# Identification of a crystal of prescribed maximum zone-centre phonon frequency without LO shift among crystals of two elements

A maximum zone-centre phonon frequency without LO shift of 304.0 cm⁻¹, within 7.0 cm⁻¹, was sought among 11 crystals of two elements by calculating one candidate at a time with PBE+D3(BJ) in VASP. The mean nearest-neighbour distance of each candidate, as known from earlier calculations, is listed in the following table.

| candidate | structure | mean nearest-neighbour distance (Å) |
|---|---|---|
| BiCl3 | C2/m | 2.7383 |
| ZnS | zinc blende | 2.3295 |
| ZnCl2 | Pna2_1 | 2.2844 |
| Ca2P | R-3m | 2.8103 |
| SrO | P4/nmm | 2.4467 |
| P2Se3 | R-3m | 2.5465 |
| As2Te3 | C2/m | 2.7493 |
| CsAu | CsCl type | 3.6778 |
| CaBr2 | CdI2 type | 2.8973 |
| SiTe2 | CdI2 type | 2.7123 |
| AlSb | wurtzite | 2.6633 |

In the search, use was made of the tendency, seen in earlier results for crystals of two elements, of a larger mean nearest-neighbour distance to go mostly with a lower maximum zone-centre phonon frequency without LO shift. For CsAu, the first candidate, the calculation gave 58.5 cm⁻¹. As the value fell short of the target, AlSb, whose mean nearest-neighbour distance is smaller at 2.6633 Å, was calculated next and gave 324.5 cm⁻¹. According to a linear estimate, a mean nearest-neighbour distance of about 2.7415 Å is required. The nearest candidate left is BiCl3, at 2.7383 Å, which gave 239.8 cm⁻¹. This result is too low, so a candidate with a smaller mean nearest-neighbour distance was taken next: SiTe2, with a mean nearest-neighbour distance of 2.7123 Å. It gave 300.7 cm⁻¹. The result matches the target of 304.0 cm⁻¹, and the search among the crystals was ended.